We are given 11 crystals of four elements and need one with a density of 4.46 g/cm³, to within 0.20 g/cm³. Candidates are calculated one by one using SCAN in GPAW 26.7.0. The mean atomic mass of each candidate is already known and listed below.

```
candidate	mean atomic mass (u)
Cs2AgAsCl6 (Fm-3m)	66.13
Al3InSb2As2 (Pmm2)	73.64
K2Be2AsP (P-6m2)	33.69
AlCuHg2Se4 (I-4)	100.95
Sc2BeP2S (P-6m2)	32.16
KSr2AsBr2 (P-6m2)	74.84
MgZrInIr (F-43m)	105.64
Zn8TeSeS6 (Cm)	57.62
K2Be2SbAs (P-6m2)	48.82
Zn3Ge3B2C2 (P-6m2)	45.97
MgPb2SeS2 (I4/mmm)	96.97
```

Among crystals of four elements, earlier results show that the density is mostly higher where the mean atomic mass is higher. This rule guides the search. We begin with K2Be2AsP and obtain 2.59 g/cm³. To bring the value up, the next candidate has a higher mean atomic mass: Zn8TeSeS6 (57.62 u). It returns 4.62 g/cm³. Here we have found the crystal in question, and no further run is needed.